### Search over the biaxial strain in the (001) plane for a desired strain normal to the plane of TiGeSnC (Pmm2)

For TiGeSnC (Pmm2), the aim is a strain normal to the plane of 1.210 % within 0.100 %. The biaxial strain in the (001) plane is varied, and each setting is calculated with PET-OMAD-S in UPET. The calculations are restricted to the following settings: -1, -0.5, +0.5 and +1 %.

The first run, at -0.5 %, gives 0.635 %.

Because a crystal that is stretched in a plane usually gets thinner across it, a result that is too low tells us which side of the range to try next. We therefore choose -1 % and obtain 1.274 %.

The search is therefore complete after two runs.